**Search for the strain along [001] under uniaxial stress that gives Ga3In3As5N (Pm) the wanted uniaxial stress**

Calculations with LDA (CP2K) were used to establish which strain along [001] under uniaxial stress brings the uniaxial stress of Ga3In3As5N (Pm) to 1.1 GPa, with a tolerance of 0.2 GPa. Only the settings -1.6, -0.8, +0.8 and +1.6 % were accessible in the calculations.

The search begins at −0.8 %, where the result is −1.0 GPa.

Given that more stretching needs more tensile stress, and that the value so far is too low, the next setting is +0.8 %. It gives 1.0 GPa.

This lies within the tolerance, so the search ends here.